The aim is to identify which of 10 crystals of space group P-43m that contain nitrogen has a lattice parameter a of 4.7373 Å, within 0.0600 Å. The lattice parameter a is calculated for one candidate at a time with SCAN in VASP 6.6.1.

The mean atomic mass is known for all candidates, as shown in the table.

```
candidate,mean atomic mass (u)
In4AsN3,72.03
B4PN3,14.53
AlB3N4,14.43
Sc3InN4,38.21
Ga4As3N,64.71
ScIn3N4,55.68
B4P3N,18.77
Ga4SbN3,55.33
Ga4AsN3,49.48
Ga4PN3,43.99
```

The choice of candidates is guided by earlier results for crystals of space group P-43m that contain nitrogen, in which a higher mean atomic mass mostly goes with a larger lattice parameter a. A first calculation for Ga4SbN3 gave a lattice parameter a of 4.9440 Å. To bring the value down, the search moved to a lower mean atomic mass: Ga4AsN3, with 49.48 u, gave 4.7984 Å. A straight line through the last two results put the target at a mean atomic mass of about 47.03 u. Of the remaining candidates, Ga4PN3 came nearest (43.99 u) and gave 4.7494 Å. With this result inside the tolerance, the search among the crystals was concluded after three runs.